PBE calculations in VASP locate the pressure that gives Ba2ZrTiO6 (Fm-3m) a lattice parameter a of 8.1579 Å, within 0.0080 Å. The setup permits calculations at 0, 2.5, 5, 7.5 and 10 GPa and at no other settings.

The search begins at 7.5 GPa, which gives 8.1229 Å. The current result is too low, and pressure usually shortens the lattice parameters. The search therefore tries 2.5 GPa next and obtains 8.1993 Å. A linear estimate from the last two results points to roughly 5.2 GPa, so the next run goes to 5 GPa, the closest available setting, and returns 8.1598 Å. This is close enough to 8.1579 Å to meet the tolerance, so no further runs follow.